### A crystal with the wanted density among crystals of space group P4/mmm that contain oxygen

The target was a density of 4.005 g/cm³, within 0.100 g/cm³. The candidates were 12 crystals of space group P4/mmm that contain oxygen. I calculated one at a time, with PBE in VASP 6.6.1.

For guidance I used the mean atomic mass, which is known for all of them:

```json
[
  {"candidate": "Ta3PbO", "mean atomic mass (u)": 153.2},
  {"candidate": "In2O", "mean atomic mass (u)": 81.9},
  {"candidate": "Ti2NO", "mean atomic mass (u)": 31.4},
  {"candidate": "Ga2O", "mean atomic mass (u)": 51.8},
  {"candidate": "Al2O", "mean atomic mass (u)": 23.3},
  {"candidate": "Zn3In4O", "mean atomic mass (u)": 83.9},
  {"candidate": "PbHO2", "mean atomic mass (u)": 60.1},
  {"candidate": "SeO", "mean atomic mass (u)": 47.5},
  {"candidate": "Mg2Ti3O3", "mean atomic mass (u)": 30.0},
  {"candidate": "InCu3O3", "mean atomic mass (u)": 50.5},
  {"candidate": "Zn4BeO", "mean atomic mass (u)": 47.8},
  {"candidate": "Al2W2O", "mean atomic mass (u)": 87.5}
]
```

The choice follows a trend seen for crystals of space group P4/mmm that contain oxygen: where the mean atomic mass is higher, the density is mostly higher too.

1. The first run was for PbHO2. It gave a density of 4.956 g/cm³.
2. The result was above the target. So I went to a lower mean atomic mass and chose SeO (47.5 u). That gave 6.328 g/cm³.
3. With SeO the result moved the wrong way. So mean atomic mass isn't the only factor. I continued from there. With the result too high, Mg2Ti3O3 is selected for its lower mean atomic mass (30.0 u). Its calculated value is 4.018 g/cm³.

This one fits, so I stopped here.